This section describes a search for the share of P replaced by As that brings the volume per atom of GaPO4 (P3_121) to 12.95 Å³, within 0.06 Å³. All runs use r2SCAN in the unnamed plane-wave code. The set of admissible settings is restricted to 0, 33.3, 66.7 and 100 %.

The search begins at 33.3 %, where the result is 13.14 Å³. As the value is too high and its dependence on the setting is not yet known, the next run is made at 100 %, with the result 13.75 Å³. From the last two points, a linear estimate puts the target at roughly 13 %. Using 0 %, the nearest available setting, the calculation gives 12.83 Å³. For the neighbouring settings 0 % and 33.3 %, the calculated values enclose the target of 12.95 Å³. Neither is within the tolerance, so the search closes without a result. The closest value, 12.83 Å³, belongs to 0 %, and a linear estimate places the target near 13 %.